### A crystal with a given effective hole mass among crystals of 5 elements

Target: an effective hole mass of 2.627 mₑ, within 0.090 mₑ. Candidates: 13 crystals of 5 elements. Each is calculated with LAK in VASP, one at a time. Structures were taken from an earlier relaxation with PBE. Earlier calculations give the band gap for each candidate. These values are listed below.

```
candidate	structure	band gap (eV)
BaTiSnPbO6	Aem2	3.41
ScAl2GaIn2N6	Cm	2.23
Al2In2Sb2AsP	Pmm2	0.73
NaLiTaNbS6	R3	1.25
Y2AlGa3In2N8	Pm	1.55
YScAlGaN4	P2/m	1.38
Al3In3Sb2AsP3	P31m	0.52
In2Tl2IBr2Cl	P4mm	2.08
Si2GeSn2CN8	Pm	1.55
ZrSi2GeN4O2	P1	3.91
Cs2SnPbBr3Cl3	Pm	1.92
CdHgSb2S4Cl2	Pmn2_1	1.91
SrCaSnPbO6	Cm	1.45
```

Among crystals of 5 elements, earlier results link a larger band gap to a larger effective hole mass in most cases. We use this to choose. We start with Al3In3Sb2AsP3, which gives 0.219 mₑ. The value is below the target, so we pick a larger band gap. BaTiSnPbO6 has 3.41 eV and gives 1.274 mₑ. The result falls short of the target. We move to ZrSi2GeN4O2, with a larger band gap of 3.91 eV, and get 3.021 mₑ. The search ends without a match. Based on the results so far and the search rule, the wanted crystal should have a band gap between 3.41 eV and 3.91 eV. No untried candidate falls in that range. The closest result was for ZrSi2GeN4O2, at 3.021 mₑ.